We look for a Young's modulus of 358 GPa, within 6 GPa, among 13 crystals of space group C2/m that contain nitrogen. Each candidate gets its own PET-MAD-S 1.6+D3(BJ) calculation in UPET.

For each candidate, the formation energy is known from earlier calculations. The table shows these values.

| candidate | formation energy (eV/atom) |
|---|---|
| Y6AlGaN8 | -1.6746 |
| Y6ScAlN8 | -1.9214 |
| Sc2Al2GaN5 | -1.5456 |
| Sc4InN5 | -1.8450 |
| YSc2InN4 | -1.6487 |
| Sc4GaN5 | -1.8806 |
| Sc5AlN6 | -2.1387 |
| YSc5N6 | -2.2371 |
| Y2ScInN4 | -1.6055 |
| Sc5InN6 | -1.9240 |
| Sr2TaInN4 | -0.9712 |
| YSc2Al2N5 | -1.8025 |
| ScBiN2 | -0.6876 |

The choice is guided by earlier results. For crystals of space group C2/m that contain nitrogen, a higher formation energy mostly means a lower Young's modulus.

YSc2Al2N5 is calculated first and gives 340 GPa.

This is too low. The next candidate should have a lower formation energy. Sc5InN6, at -1.9240 eV/atom, gives 362 GPa.

Its result meets the target of 358 GPa. This crystal is the answer.